### Locating a chosen Young's modulus among crystals of space group Cm that contain carbon

Which of 13 crystals of space group Cm that contain carbon has a Young's modulus of 303.09 GPa, within 10.00 GPa? To find out, the Young's modulus is calculated with PET-MAD-S 1.6 in UPET for one candidate at a time.

The table that follows lists the formation energy of each candidate, taken from earlier calculations.

```
candidate   formation energy (eV/atom)
Ti4TaW3C4                       -0.571
Ta2W3CN4                        -0.656
HfTi5C3N3                       -1.557
ZrHf5C5N                        -1.294
Zr6HfCN6                        -1.873
Si2GeSn2C3                       0.583
Si4SnC5                         -0.063
TiNbCN                          -1.258
Si5Ge4SnC2                       0.224
Ta4VCN4                         -1.197
Zr5HfCN5                        -1.857
Nb2V2CN3                        -1.053
HfSi4C5                         -0.245
```

In the search that follows, one guide is the trend seen earlier for crystals of space group Cm that contain carbon: where the formation energy is higher, the Young's modulus is mostly lower. Calculated first, Si2GeSn2C3 has a Young's modulus of 122.89 GPa. Since the value falls short of the target, the search moves to Ta2W3CN4, whose formation energy of -0.656 eV/atom is lower. Its result is 421.88 GPa. Fitting a straight line to the last two results gives about -0.164 eV/atom as the formation energy for the target. With -0.245 eV/atom, HfSi4C5 is the nearest candidate left, and it comes out at 296.24 GPa. The crystal sought is therefore this one, found within the tolerance of the target after three runs.